**Finding the thickness of a film with (101) faces that sets the density of states near the Fermi level of WSi2 (I4/mmm)**

We wish to know the thickness of a film with (101) faces at which the density of states near the Fermi level of WSi2 (I4/mmm) comes to 0.633 states/eV per atom, give or take 0.010 states/eV per atom. Calculations with PBEsol, carried out in GPAW 26.7.0, will settle the question. The calculations can be carried out only at the following settings: 5.9, 8.9, 11.9 and 14.8 Å.

The first run, at 8.9 Å, gives 0.442 states/eV per atom. Too low so far. To learn which way the value moves, we add a run at 11.9 Å, which yields 0.426 states/eV per atom. The direction was wrong, so 5.9 Å, on the opposite side, comes next, giving 0.638 states/eV per atom. We are within the tolerance, so the search is complete.